Search for the thickness of a film with (001) faces at which WMo (Imma) reaches a given mean nearest-neighbour distance

Goal: a mean nearest-neighbour distance of 2.697 Å for WMo (Imma), within 0.006 Å, by varying the thickness of a film with (001) faces. All runs use r2SCAN in VASP. Each run must use one of the following settings: 4.4, 8.9, 13.3 and 17.8 Å.

Run 1 at 13.3 Å: 2.686 Å. To find the direction from a result that is too low, a second run is made at 17.8 Å, giving 2.701 Å. The result lies within the tolerance of the target, and the search stops after two runs.